Share of O replaced by S required for a given volume per atom of InAgO2 (R-3m)

The share of O replaced by S is sought at which InAgO2 (R-3m) has a volume per atom of 16.6 Å³, with a tolerance of 0.4 Å³. Calculations with SevenNet-l3i5 in SevenNet decide the question. The set of permitted settings is restricted to 0, 25, 50, 75 and 100 %.

The first run, at 100 %, gives 25.0 Å³. With 50 %, the next run gives 18.3 Å³. This setting was chosen because the first run, made at the outermost available setting, gave a value above the target, which leaves settings on one side only. The change was in the correct direction but too small. Continuing to 0 % gives 15.5 Å³. A straight line through the last two runs reaches the target at about 20 %. The nearest available setting is 25 %, which gives 16.5 Å³. The deviation from 16.6 Å³ is within the tolerance. The search is complete after four runs.

Every run from the preceding description appears in the table below, in sequence.

```
share replaced (%)  volume per atom (Å³)
100                                 25.0
50                                  18.3
0                                   15.5
25                                  16.5
```